The task is to find, among 13 crystals that contain zirconium, one with a volume per atom of 17.07 Å³ ± 0.40 Å³. Candidates are calculated one after another with PET-OMat-S in UPET.

As a guide, the mean atomic mass of each candidate, already known, is listed in the following table.

```
candidate,structure,mean atomic mass (u)
ZrRu2N3,I4/mmm,55.9
PbZrO3,R3m,69.3
ZrSi2GeSn2N8,Pm,40.7
ZrHfTi2Si8,Amm2,49.2
ZrPbTe3,P6_3/mmc,136.2
ZrNiPt2Si4,Pm,81.6
ZrHfN2,P2/m,74.4
ZrO2,C2/m,41.1
ZrTiAg,P4/nmm,82.3
Zr2CN,P4/nmm,52.1
Zr3Hf2Al,R32,109.6
Zr3Hf4IrSi8,Pm,87.8
ZrAl2Cu,P4/nmm,52.2
```

A guide for the search comes from earlier results for crystals that contain zirconium. Within this group, a higher mean atomic mass mostly goes with a larger volume per atom. Starting with ZrPbTe3, the calculated volume per atom is 33.22 Å³. Since the value is too high, the next crystal should have a lower mean atomic mass. The choice is ZrRu2N3, at 55.9 u, and it yields 10.60 Å³. Assuming a linear relation through the last two results, the target corresponds to a mean atomic mass of about 78.9 u. The remaining candidate closest to this is ZrNiPt2Si4, with a mean atomic mass of 81.6 u, and it yields 15.60 Å³. The straight line through the two latest results reaches the target at a mean atomic mass near 89.2 u, so Zr3Hf4IrSi8, at 87.8 u the nearest remaining choice, is calculated next. It gives 16.94 Å³. The deviation is within the tolerance. The crystal sought has therefore been found after four runs.